This run series determines the strain along [100] under uniaxial stress at which the density of Co3Ni4Cu (P4mm) reaches 8.893 g/cm³, within 0.007 g/cm³. Each run is a PBE calculation in VASP 6.6.1. Runs are possible only at the following settings: -2, -1, 0, +1 and +2 %.

A first calculation is made at 0 %. It returns 8.954 g/cm³. The current value is too high. It is known that stretching a crystal usually lowers its density. The search therefore moves to +1 %, which gives 8.916 g/cm³. A straight line through the last two runs reaches the target at about +1.6 %. The nearest available setting is +2 %. The run at +2 % gives 8.880 g/cm³. The search ends without a match. The settings +1 % and +2 % are adjacent, and their results bracket the target of 8.893 g/cm³. Neither is close enough. The nearest result is 8.880 g/cm³, from +2 %. Interpolating linearly between them gives about +1.6 %.